The question was at which biaxial strain in the (100) plane the volume per atom of Sb2Se3 (Pnma) reaches 27.46 Å³, to within 0.03 Å³. I've tried to answer it with r2SCAN+D3(BJ) calculations in the unnamed code. The set-up only allows runs at -3, -2, -1 and 0 %, so I can't check any intermediate values.

At 0 %, the starting point, the result was 27.71 Å³. Because stretching a crystal usually gives it more volume, a value that is too high tells you which side of the range to search. I therefore went to -2 % and got 27.22 Å³. A straight line through the last two runs reaches the target at about -1.0 %. The nearest available setting is -1 %, which gave 27.44 Å³. That falls within the tolerance, so no further runs were needed.